Tuning the minimum direct gap of Ga2O3 (C2/m) by biaxial strain in the (001) plane

It is to be determined at which biaxial strain in the (001) plane the minimum direct gap of Ga2O3 (C2/m) reaches 4.38 eV, within 0.03 eV. This is answered by calculations with TASK in VASP. These calculations were performed on structures that had already been relaxed at the r2SCAN level. Runs are restricted to the settings -2, -1, 0, +1 and +2 %.

At 0 %, a value of 4.16 eV is obtained in the first run. As the value falls short of the target and the direction of change is not yet known, a further run at +2 % is carried out. It yields 3.83 eV. A straight line through the last two runs reaches the target at about -1.3 %. The nearest available setting, -1 %, is used next and gives 4.30 eV. The last step went in the right direction but not far enough, so the next run is made further on, at -2 %. It gives 4.40 eV. With this result inside the tolerance, the search is complete after four runs.

The runs are summarized in the following table in chronological order.

| strain (%) | minimum direct gap (eV) |
|---|---|
| 0 | 4.16 |
| 2 | 3.83 |
| -1 | 4.30 |
| -2 | 4.40 |